For Ni2AsPSe6 (Cm), the biaxial strain in the (001) plane is sought at which the volume per atom amounts to 20.162 Å³, with a tolerance of 0.070 Å³. Calculations with rev-vdW-DF2 in VASP serve to find it. The settings open to calculation are restricted to -3.6, -2.4, -1.2 and 0 %.

At 0 %, the first run yields 20.939 Å³. Because the current result is too high and stretching a crystal usually gives it more volume, the search proceeds to -2.4 %. The value found there is 20.287 Å³. Although the value moved towards the target, it did not reach it. The setting is therefore taken further, to -3.6 %, which gives 19.956 Å³. The target of 20.162 Å³ lies between the results for the neighbouring settings -3.6 % and -2.4 %, but neither result falls within the tolerance. The closest is obtained at -2.4 %, with 20.287 Å³. A linear interpolation between the two results reaches the target at about -2.9 %.